**Tuning the volume per atom of WMoO6 (P4/mmm) by varying the pressure**

At which pressure does the volume per atom of WMoO6 (P4/mmm) come to 13.458 Å³, within 0.030 Å³? We answered this with r2SCAN calculations in VASP. Only 0, 2.5, 5 and 10 GPa are available as settings for the runs.

At 0 GPa, the result is 13.728 Å³. The current result is too high. Because pressure lowers the volume per atom, the search moved to 5 GPa, which gave 13.460 Å³. The target was 13.458 Å³, and this result is within the tolerance. The search ended after two runs.